Using PBEsol in the unnamed code, we determined the biaxial strain in the (111) plane required for the volume per atom of Cu3Pd (Cu3Au type) to equal 12.48 Å³ within 0.02 Å³. Runs are available at -1, 0, +1 and +2 % and at no other settings.

We began at 0 %, which yielded 12.21 Å³. The value obtained so far was too low. Since stretching a crystal usually gives it more volume, the next run used +2 %, which gave 12.49 Å³. The result is within the tolerance, and no further runs were needed. In total the search took two runs.